Which strain along [100] under uniaxial stress gives La2I3Cl3 (Amm2) an electronic permittivity of 5.102, allowing 0.005? The answer comes from calculations with PBE+D3(BJ), run in the unnamed code. Runs can only be done at -1.5, -0.75, 0, +0.75 and +1.5 %. Nothing in between is available.

The search begins at +0.75 %, with a result of 5.055. Too low so far, and one run alone gives no direction. At −0.75 %, the second run yields 5.103. The target of 5.102 is met within the tolerance, and the search finishes after two runs.